FeNiPdPt (Pmmm): volume per atom as controlled by biaxial strain in the (010) plane

Using PBE in GPAW 26.7.0, the biaxial strain in the (010) plane was adjusted from run to run to bring the volume per atom of FeNiPdPt (Pmmm) to 13.69 Å³, within 0.02 Å³. The available settings are limited to -3.6, -2.4, -1.2 and 0 %.

The first run, at −2.4 %, gives 13.38 Å³.

The value so far is too low. Since stretching a crystal usually gives it more volume, the next run used −1.2 %, which gave 13.54 Å³.

The last two runs, joined by a straight line, point to about −0.1 %. Taking the nearest available setting, 0 %, gives 13.68 Å³.

This meets the target within the tolerance, and the search finished after three runs.